I looked for the pressure at which the band gap of Al3B5N8 (Pmm2) reaches 4.266 eV, within 0.010 eV, by calculating it with HSE06@PBE in GPAW. Prior to these calculations, the crystal structures were relaxed with rev-vdW-DF2. Only 0, 1, 2 and 3 GPa can be used as settings.

The first run, at 0 GPa, gives 4.101 eV.

The value from the first run, taken at an end of the range, was too low. The settings left to try all lie on the same side of it. Of these, 2 GPa is next, with a result of 4.272 eV.

This run, at 2 GPa with 4.272 eV, satisfies the target, and I stopped the search after two runs.